## Tuning the band gap of MgHgSe2 (R3m) through the thickness of a film with (11-20) faces

The aim of this part of the work was to locate the thickness of a film with (11-20) faces for which the band gap of MgHgSe2 (R3m) equals 1.45 eV within a tolerance of 0.04 eV. The calculations were carried out with r2SCAN in VASP. Since runs are possible only at 4.3, 6.4, 8.6 and 10.7 Å, the answer is restricted to these values.

The search started from 4.3 Å, which gives a value of 2.32 eV. With the first run at the edge of the range giving too high a value, the search could continue in one direction only, and the run at 6.4 Å then gave 1.76 eV. The direction of the last step was correct, but its size was insufficient. A run further along, at 10.7 Å, gives 1.48 eV. This is close enough to the target of 1.45 eV to fall within the tolerance, which ended the search.

The runs described above are summarized in the following table in the sequence in which they were made.

| thickness (Å) | band gap (eV) |
|---|---|
| 4.3 | 2.32 |
| 6.4 | 1.76 |
| 10.7 | 1.48 |